At which biaxial strain in the (0001) plane does the volume per atom of LaLuSc2O6 (P-3m1) come to 14.395 Å³, within 0.010 Å³? This was determined from PBE calculations in VASP 6.6.1. Only the settings -0.5, 0, +0.5 and +1 % are accessible in the present set of runs.

Starting from -0.5 %, we obtain 14.295 Å³. At this stage the result was too low. It is known that stretching a crystal usually gives it more volume, so 0 % was chosen next, giving 14.365 Å³. That step was correct in direction but too short. At +1 %, further on, the result is 14.499 Å³. With the target bracketed by 0 % and +1 %, a run at the intermediate setting +0.5 % yields 14.433 Å³. The search ended without a match. Although the target of 14.395 Å³ falls between the results for 0 % and +0.5 %, which are adjacent settings, both lie outside the tolerance. Of the two, 0 % comes closest (14.365 Å³). A straight line between them reaches the target at roughly +0.22 %.